I want the pressure at which the lattice parameter c of ZrHf2Cr3N6 (Amm2) reaches 13.155 Å, within 0.020 Å. I calculate it with SevenNet-0 in SevenNet. Only 0, 4, 8 and 12 GPa can be computed, so I stay with those.

First run, at 0 GPa: 13.435 Å.

I need to correct a value that is too high. Given that pressure usually shortens the lattice parameters, the setting to try is 4 GPa. It yields 13.299 Å.

Drawing a straight line through the last two results, I expect the target at about 8.2 GPa. At 8 GPa, the nearest setting, the result is 13.192 Å.

Closer, not there yet. I continue to 12 GPa and get 13.107 Å.

There is no setting to report. The target sits between the results for the adjacent settings 8 GPa and 12 GPa, and neither is close enough. Of the two, 8 GPa is closer (13.192 Å). On a straight line between them, 13.155 Å corresponds to about 9.7 GPa.